The runs below seek the biaxial strain in the (0001) plane at which GaN (wurtzite) has a minimum direct gap of 2.181 eV, within 0.020 eV. All of them were carried out with r2SCAN in VASP. Because runs are possible only at 0, +1.2, +2.4 and +3.6 %, any setting outside this list lies beyond what the data set can address.

The search begins at 0 %, where the result is 2.310 eV. The search began at one end of the settings, where the result turned out too high. Only one direction was left open after that, and the following run, at +1.2 %, gave 2.168 eV. This is within the tolerance of the target, so the search ended here after two runs.